The task was to find which of 10 crystals of four elements had an effective electron mass of 0.60 mₑ, within 0.02 mₑ. The effective electron mass was calculated with optB88-vdW in SIESTA 5.4.2 for one candidate at a time. Before these calculations, the structures were relaxed with PBEsol. Earlier calculations had given the band gap for every candidate. The values were as follows.

```
candidate   structure  band gap (eV)
Zr2HfSnO8       I-42m            3.7
Ga3InCu4O8      P-3m1            0.7
Li2TaNbO6         R-3            2.8
ZrHf2Pb3O9       P4mm            2.2
AlGa4As4P         R3m            0.9
NaLaSn2O6      P4/mmm            1.5
Y3Ga2InN6        P3m1            1.0
Zn3Cd3SeS5         Cm            1.5
BaSr2Sn3O9     P4/mmm            0.9
Zn3HgSeS3        P3m1            1.0
```

Previous results for crystals of four elements pointed to a larger effective electron mass in those with a larger band gap, and this served as the guide for the search. First, Y3Ga2InN6 was calculated, giving an effective electron mass of 0.19 mₑ. Because the last result was too low, Li2TaNbO6, with a larger band gap of 2.8 eV, was calculated next and gave 0.60 mₑ. This was the crystal we had been looking for, and the search ended there.